Using UPET with PET-OMat-S, runs for In2Si2O7 (C2/m) at different values of strain along [100] under uniaxial stress are made until the uniaxial stress comes within 0.400 GPa of 4.279 GPa. Only -2.4, -1.2, +1.2 and +2.4 % are available as settings for the runs.

Starting point -2.4 % yields -4.397 GPa.

Current result is too low, and more stretching needs more tensile stress. That points to +1.2 %, which comes out at 2.143 GPa.

Fitting a straight line to the last pair of runs points to about +2.4 %. At +2.4 %, the nearest setting on offer, the result is 4.169 GPa.

That is within tolerance, so the search stops here.